## Worked example: the thickness of a hydrogen-capped film with (110) faces at which SiGe (zinc blende) reaches a given minimum direct gap

Worked exercise: using PBEsol in VASP, determine the thickness of a hydrogen-capped film with (110) faces for which the minimum direct gap of SiGe (zinc blende) equals 0.81 eV to within 0.03 eV. The settings at which a run can be made are 5.9, 9.8, 13.8 and 17.7 Å, and none besides.

Starting at 17.7 Å, the result is 0.73 eV. With the first run made at a limit of the range and its value too low, settings on only one side are left for consideration. 9.8 Å is selected next. The result is 0.98 eV. With the target bracketed by 9.8 Å and 17.7 Å, the next trial is at 13.8 Å, which returns 0.81 eV. This lies within the tolerance, so we are finished after three runs.